The aim here is a density of 3.39 g/cm³ for MgTiO3 (C2/m), to within 0.01 g/cm³, by adjusting the biaxial strain in the (001) plane. Each trial is a calculation with PBE in VASP. It helps to keep in mind that the calculations cover just 0, +1, +2 and +3 %, and nothing beyond these settings.

At 0 %, the starting point, the result is 3.50 g/cm³. The value so far is too high. Since stretching a crystal usually lowers its density, the next setting to try is +2 %, on the side this points to. It gives 3.43 g/cm³. Drawing a straight line through the two most recent results points to about +3.1 %. We take the closest setting, +3 %, and get 3.39 g/cm³. The value now falls within the accepted range around the target, so the search is complete after three runs.